Screening crystals of space group Pmn2_1 that contain fluorine by formation energy

Which of 11 crystals of space group Pmn2_1 that contain fluorine comes to a formation energy of −1.3465 eV/atom, give or take 0.0700 eV/atom? To find out, PBEsol calculations in VASP are run for one candidate at a time. The candidates are listed below together with their known mean atomic mass.

| candidate | mean atomic mass (u) |
|---|---|
| Ca3MgOF6 | 25 |
| MnNF | 29 |
| KAsF4 | 32 |
| LiSbBr2F2 | 54 |
| NaAsF4 | 29 |
| Cs4PF | 97 |
| AuAsF4 | 58 |
| Ca2Cl3F | 34 |
| Cs3KP2O6F2 | 45 |
| AgSbF4 | 51 |
| CsK3P2O6F2 | 32 |

For crystals of space group Pmn2_1 that contain fluorine, earlier calculations indicate that where the mean atomic mass is higher, the formation energy is mostly higher as well. This trend steers the search.

The calculation for NaAsF4, the first candidate, yields a formation energy of −2.2365 eV/atom. As the result is too low, the search moves to a higher mean atomic mass and takes AgSbF4 (51 u), which comes out at −1.8189 eV/atom. The value is too low, which points to a higher mean atomic mass. The next choice, AuAsF4 at 58 u, yields −1.3504 eV/atom. The value is close enough to the target of −1.3465 eV/atom, so the search ends with this crystal.